At which biaxial strain in the (11-20) plane does the volume per atom of GaAl3N4 (R-3m) reach 8.531 Å³, within 0.020 Å³? Calculations with PBE in VASP answer this. Calculations can be run at -1.5, -0.75, 0, +0.75 and +1.5 % and at no other settings.

At 0 %, the first calculation gives 8.755 Å³. It is known that stretching a crystal usually gives it more volume. As the value so far is too high, -0.75 % is chosen next and yields 8.646 Å³. A straight line through the last two runs reaches the target at about -1.54 %. The nearest available setting, -1.5 %, gives 8.538 Å³. The tolerance is met, which completes the search after three runs.

The table below lists all runs described above, in the order in which they were made.

```
strain (%),volume per atom (Å³)
0,8.755
-0.75,8.646
-1.5,8.538
```